The goal is a crystal with a formation energy of −2.8504 eV/atom, within 0.1000 eV/atom. The candidates are 12 crystals that contain strontium. We compute them one after another with PBEsol in SIESTA 5.4.2.

The following table lists the volume per atom of every candidate from earlier calculations.

```
candidate,structure,volume per atom (Å³)
SrTiO3,P4/mbm,11.841
SrCaCr2O5,Pmmm,11.831
Sr2LaNbO6,P4/mmm,15.886
SrZn2Si2,Imm2,18.726
BaSrO4,C2/m,18.950
Sr2ZrTiO6,P4/m,12.857
BaSr2Zr2SnO9,Cmmm,14.111
Rb5Sr2Bi3,I4/mmm,46.050
SrSi2,R-3m,24.400
K5SrCaP3,I-4m2,31.678
Sr6GeSnO2,P4/mmm,25.823
Sr3LaSi8,R32,22.763
```

In earlier results for crystals that contain strontium, a larger volume per atom usually accompanies a higher formation energy. Candidates are chosen with this in mind. The first candidate is BaSrO4. Its formation energy comes out as −2.0597 eV/atom. The value lies above the target, so we move to a smaller volume per atom. Sr2ZrTiO6 has 12.857 Å³ and gives −3.4462 eV/atom. By a linear estimate, the target corresponds to a volume per atom of about 15.475 Å³. Sr2LaNbO6, at 15.886 Å³, is the nearest remaining choice. It yields −2.8618 eV/atom. The search is complete after three runs, as this crystal meets the target within the tolerance.